Goal: find which of 12 crystals that contain aluminium comes to a shear modulus of 15.5 GPa, within 3.0 GPa. I ran SevenNet-l3i5 in SevenNet, one candidate after another. I collected the mean nearest-neighbour distance of the candidates from earlier calculations in this table:

```
candidate           mean nearest-neighbour distance (Å)
ScAl2Ga2N5 (R3m)                                 1.9502
Sc3Al2InN6 (Cm)                                  2.1544
AlMo3 (Fm-3m)                                    2.7208
Al4In4Sb3AsP4 (Cm)                               2.5033
Al4CoNiAg2 (I4mm)                                2.5674
Li2AlGaO4 (C2/m)                                 1.9969
MgAl4CuO8 (F-43m)                                1.9377
La3Al2GaO9 (P-3m1)                               2.0656
AlGaIn2Sb4 (P-4m2)                               2.7461
LaScAlBiO6 (R3)                                  2.0673
AlNiRu2 (Heusler)                                2.5640
Hf2NbAlN4 (I-4m2)                                2.1429
```

For crystals that contain aluminium, earlier results point to a pattern: a larger mean nearest-neighbour distance usually comes with a lower shear modulus. That is what I went by here.

For La3Al2GaO9, the first one I calculated, the shear modulus is 106.6 GPa.

That is too high, so next is a crystal with a larger mean nearest-neighbour distance: AlGaIn2Sb4, with 2.7461 Å. It gives 14.8 GPa.

This crystal is the match, and the search is finished after two runs.